### The density of states near the Fermi level of crystals that contain tungsten and the closest match to a target

Among 12 crystals that contain tungsten, which one reaches a density of states near the Fermi level of 0.365 states/eV per atom within 0.020 states/eV per atom? LDA calculations in the unnamed code test one candidate at a time. The table lists the known mean atomic mass of every candidate.

```
candidate  structure  mean atomic mass (u)
WMo2           P-3m1                125.25
W2MoN3          Immm                 84.28
WSiC2         P6_3mc                 58.99
VWCN          Pmn2_1                 65.20
SrNiWAs2       I-4m2                 96.00
WN          wurtzite                 98.92
AgW3            P2/m                164.85
NbWCN             Cm                 75.69
HfWCN         Pmn2_1                 97.09
WMo        CsCl type                139.90
Ta2W       CdI2 type                181.91
Ta2WN3           R32                 97.96
```

For crystals that contain tungsten, earlier results link a higher mean atomic mass to a higher density of states near the Fermi level in most cases. The choice of the next candidate follows this trend. The search starts with WN, which gives 0.645 states/eV per atom. This is too high, so the next candidate has a lower mean atomic mass: WSiC2, at 58.99 u. It gives 0.358 states/eV per atom. Its result meets the target of 0.365 states/eV per atom within the tolerance, and the search among the crystals ends.